Runs with PBE in VASP 6.6.1 are used to find the biaxial strain in the (0001) plane at which AlGa3O6 (R3) reaches a minimum direct gap of 3.18 eV. A deviation of up to 0.03 eV is accepted. Calculations are available only at -1, 0, +1 and +2 %.

A first calculation at −1 % yields 3.29 eV. The first run used an extreme setting. Its value was too high. Only settings on one side remain. The next run uses +1 %. It gives 3.00 eV. The last two runs define a straight line. It meets the target at about −0.2 %. The next run is at 0 %, the nearest available setting, and gives 3.17 eV. This value is close enough to the target. The search is complete.